Choice of strain along [11-20] under uniaxial stress for a target mean nearest-neighbour distance of GaN (wurtzite)

We search for the strain along [11-20] under uniaxial stress that brings the mean nearest-neighbour distance of GaN (wurtzite) to 1.9468 Å, within 0.0005 Å, using PBEsol calculations in VASP 6.6.1. Calculations are available only at -1.2, 0, +1.2 and +2.4 %.

The first run, at -1.2 %, gives 1.9387 Å. The current value is too low, and stretching a crystal usually moves its atoms apart. The search therefore moves to 0 %, which yields 1.9450 Å. The step was too small. Going further, to +1.2 %, gives 1.9465 Å. The result meets the target of 1.9468 Å within tolerance, so the search stops here, after three runs.